The question is which biaxial strain in the (0001) plane brings the density of Ni2CuSn (P3m1) to 9.628 g/cm³ within 0.020 g/cm³. I calculate this with MACE-MPA-0 in MACE. Only the settings -4.5, -3, -1.5 and 0 % can be calculated here.

The first run, at 0 %, gives 9.294 g/cm³. So far the result is too low, and stretching a crystal usually lowers its density. I therefore tried −1.5 % next and got 9.470 g/cm³.

A straight line through the last two runs reaches the target at about −2.8 %. The nearest available setting is −3 %, which gives 9.620 g/cm³. That is close enough to the target of 9.628 g/cm³, and the search ends here.